To find an effective hole mass of 2.323 mₑ within 0.080 mₑ among 12 crystals of four elements, the candidates are calculated one by one with r2SCAN in the unnamed code.

The following table reports the minimum direct gap of each candidate from earlier calculations.

```
candidate	structure	minimum direct gap (eV)
Mg8SiGe2Sn	I4/mmm	0.356
Ba3Hf2SnO9	P4/mmm	3.588
Zn2BeSe2S	P3m1	2.534
Li4GeCO6	C2	5.152
Li2BiSbO6	P4/m	1.210
MgCd2HgS4	I-42m	1.612
Al3In2As3P2	R3m	1.367
Sr2Sb2S3O2	C2/m	1.437
ZnPbTeSe	P3m1	1.427
CaGaAsO	P6_3mc	2.203
NaMgGaO3	C2/c	3.075
MgPb3Te2Se2	R3m	1.038
```

Earlier results for crystals of four elements show that those with a larger minimum direct gap mostly have a larger effective hole mass. This guides the choice of candidates.

1. The search starts with Ba3Hf2SnO9, whose effective hole mass comes out as 1.354 mₑ.
2. Because the result is too low, Li4GeCO6 is calculated next. Its minimum direct gap of 5.152 eV is larger, and it yields 2.301 mₑ.

This crystal matches the target 2.323 mₑ, so the search stops here after two runs.